### Searching crystals of space group P3m1 for a target effective electron mass

Target: an effective electron mass of 0.536 mₑ, within 0.020 mₑ. The candidates are 11 crystals of space group P3m1. Their effective electron mass is calculated one by one with LDA in GPAW 26.7.0 with local orbitals. The structures used here come from an earlier relaxation with rev-vdW-DF2.

Earlier calculations give the band gap of each candidate. The table lists them.

```
candidate   band gap (eV)
GeBi3SbTe7           0.33
Ge2BiSbTe5           0.39
HfSn2SeS5            0.55
InGe2BiS5            0.68
GeBiSb3S7            0.34
ZnPbNCl              1.22
SnPbSeS              0.64
ScGe2BiS5            0.81
W4Se7S               0.80
PtSn2SeS5            0.38
ZrSn2SeS5            0.52
```

The candidates are crystals of space group P3m1. For such crystals of space group P3m1, earlier results link a larger band gap with a larger effective electron mass in most cases. The choice relies on this link.

The search starts with SnPbSeS. The result is 0.322 mₑ.

The result is too low. Next comes ScGe2BiS5, with a larger band gap of 0.81 eV. Its value is 0.719 mₑ.

The last two results suggest, on a straight line, a band gap of about 0.73 eV. The nearest candidate still open is InGe2BiS5 (0.68 eV). Its result is 0.266 mₑ.

A straight line through the last two results puts the target at a band gap of about 0.76 eV. Of the remaining candidates, W4Se7S comes nearest, at 0.80 eV. It gives 0.538 mₑ.

It matches the target of 0.536 mₑ. The search stops after four runs.